### A target band gap among crystals of 5 elements

Aim: among 12 crystals of 5 elements, find one with a band gap of 1.00 eV, within 0.08 eV. Candidates are calculated one by one with vdW-DF-cx in SIESTA 5.4.2. Earlier calculations already provide the volumes per atom of the candidates, shown here:

```
candidate     structure  volume per atom (Å³)
CsCdHCO3          P-6m2                  15.5
RbLaMgMoO6        F-43m                  12.5
RbK2Cr2AgO8       P-3m1                  16.4
KSrHfBiO6         F-43m                  14.4
NaLaMgMoO6        F-43m                  12.0
Rb2Ti2Au2PN3       Fmm2                  23.6
In4B2Sb2AsP3         Cm                  21.8
AlInCu2SeS3          P1                  20.8
ZnCuAgSnS4          I-4                  21.5
KLaMgMoO6         F-43m                  12.3
BaPbBiSbS6           Cm                  26.7
Ba2SrCdFe2O6       C2/m                  15.2
```

The choice is guided by earlier results for crystals of 5 elements: a larger volume per atom has mostly come with a smaller band gap.

First up is Ba2SrCdFe2O6, at 0.00 eV. The result is too low. Next comes NaLaMgMoO6, whose volume per atom is smaller (12.0 Å³). It gives 1.84 eV. A straight line through the last two results puts the target at a volume per atom of about 13.5 Å³. Of those left, KSrHfBiO6 comes nearest (14.4 Å³) and gives 0.98 eV. This is the crystal that was wanted, and the search ends.